The aim was to find, among 12 crystals that contain rhenium, one whose mean nearest-neighbour distance is 1.777 Å to within 0.030 Å, calculating candidates one after another with PET-MAD-S 1.6 in UPET.

The mean atomic mass, already known for every candidate, is listed below.

```
candidate    structure  mean atomic mass (u)
ReW3              P2/m                184.43
CsRbRe2N4F4         C2                 60.23
TiTaRe2           P2/m                150.31
ReWMo2O12         Imm2                 47.12
NaReS4        I4_1/amd                 56.24
ReW4              C2/m                184.31
ReW2O9           P-3m1                 58.16
Re2MoO9         P4/mmm                 51.03
TaVRe2            P2/m                151.08
ReBiO4            Cmcm                 76.53
TaRe2           I4/mmm                184.46
ReTe2             Pa-3                147.14
```

Among crystals that contain rhenium, a higher mean atomic mass has mostly gone with a larger mean nearest-neighbour distance in earlier results, and this guides which candidate to try.

We started with ReW4, which gives 2.720 Å. Since the result is too high, we chose ReWMo2O12, whose mean atomic mass is lower at 47.12 u, and obtained 1.796 Å. That is close enough to the target, 1.777 Å, and the search ends with this crystal after two runs.